### Finding the biaxial strain in the (001) plane that sets the volume per atom of CdTe (zinc blende)

Question: at which biaxial strain in the (001) plane does the volume per atom of CdTe (zinc blende) reach 36.061 Å³, within 0.020 Å³? We answer this with PBE calculations in GPAW. Runs can be done at -0.5, 0, +0.5 and +1 % and nowhere else. Any answer has to come from one of these settings.

At 0 %, the first calculation gives 35.860 Å³. So far the result is too low. From physics, stretching a crystal usually gives it more volume. The next setting is chosen on the side this points to. +1 % gives 36.109 Å³. The results at 0 % and +1 % bracket the target. We try +0.5 %, which lies in between. The result is 35.986 Å³. +0.5 % and +1 % are neighbours among the available settings. Their results bracket the target of 36.061 Å³. Neither result is close enough. The better of the two is +1 %, which gives 36.109 Å³. On a straight line between them, the target would sit at about +0.80 %.